At what biaxial strain in the (0001) plane does TaS2 (R3m) reach a maximum zone-centre phonon frequency without LO shift of 386.6 cm⁻¹, to within 0.5 cm⁻¹? Calculations with rVV10 in the unnamed plane-wave code can settle this. You can't pick an arbitrary value here. Runs are possible only at -2, -1, 0, +1 and +2 %.

I started at +2 %, which gives 379.5 cm⁻¹. The first run already used the setting at the end of the range, and the value came out too low. That leaves only the settings on one side to try, so the next run was +1 %. It gave 381.7 cm⁻¹. From the last two results, a straight line hits the target at roughly -1.2 %. The nearest setting, -1 %, gives 386.4 cm⁻¹. The result is within the tolerance around the target, which ends the search after three runs.

To keep things easy to follow, all runs are collected below in the order they were done.

| strain (%) | max. phonon at Γ, no LO shift (cm⁻¹) |
|---|---|
| 2 | 379.5 |
| 1 | 381.7 |
| -1 | 386.4 |